Finding the biaxial strain in the (0001) plane at which AlGa2As2P (P3m1) reaches a target band gap

We look for the biaxial strain in the (0001) plane that brings the band gap of AlGa2As2P (P3m1) to 0.811 eV (tolerance 0.009 eV), using PBE in VASP. Runs are possible only at -1, -0.5, 0, +0.5 and +1 %.

We start at 0 % and get 0.768 eV.
The value is too low. To learn which way it moves, we run at -1 % as well and obtain 0.855 eV.
By a straight line through the two latest runs, the target falls at about -0.49 %. The closest setting, -0.5 %, yields 0.813 eV.
That is within the tolerance. The search ends after three runs.